### Picking one of the crystals of four elements by its Young's modulus

The aim is to find, among 9 crystals of four elements, one with a Young's modulus of 57.8 GPa, to within 7.0 GPa. Candidates are calculated one after another with SevenNet-0+D3(BJ), using SevenNet 0.13.0.

Here are the volumes per atom of all candidates, taken from earlier calculations.

| candidate | structure | volume per atom (Å³) |
|---|---|---|
| La2YCu3O6 | C2/m | 17.1 |
| ScAl2GaO6 | R3 | 9.6 |
| K3NaSe2O8 | P-3m1 | 16.2 |
| KLaZr2O6 | P4/mmm | 14.4 |
| Mg2HgSeS2 | Imm2 | 24.6 |
| Ga7InSe7S | P3m1 | 25.0 |
| SrCaZr2O6 | Cmmm | 13.8 |
| WMoTe2Se2 | P-6m2 | 22.1 |
| Al3Ga5Se6S2 | P3m1 | 24.0 |

Earlier results for crystals of four elements show that those with a larger volume per atom mostly have a lower Young's modulus. This guides the choice of the next candidate. Candidate 1 is ScAl2GaO6. The calculation gives 260.7 GPa. Too high, so a larger volume per atom is wanted next. WMoTe2Se2, with 22.1 Å³, gives 50.7 GPa. Since the value lies below the target, we take La2YCu3O6, whose volume per atom is smaller at 17.1 Å³. Its result is 61.9 GPa. That matches the target 57.8 GPa within the tolerance, and the search ends after three runs.